**Search for the pressure at which KHf2BiO6 (Amm2) reaches a target effective hole mass**

This section describes a search for the pressure that brings the effective hole mass of KHf2BiO6 (Amm2) to 1.634 mₑ, with a tolerance of 0.008 mₑ. All runs use PBEsol in CP2K 2026.2. Runs are possible at the following settings only: 0, 5, 10 and 15 GPa.

The search is started at 0 GPa, where 1.706 mₑ is found. Because the first run was placed at the end of the available range and its value was too high, the search is restricted to the settings on one side. The next run uses 10 GPa, and 1.618 mₑ is obtained. The target is enclosed by the runs at 0 GPa and 10 GPa. A setting between them, 5 GPa, is therefore chosen, and 1.657 mₑ is obtained. No setting meets the tolerance. The target of 1.634 mₑ lies between the results for the neighbouring settings 5 GPa and 10 GPa, but neither result is close enough. The closest is 10 GPa, with 1.618 mₑ. A straight line between the two results reaches the target at about 7.9 GPa.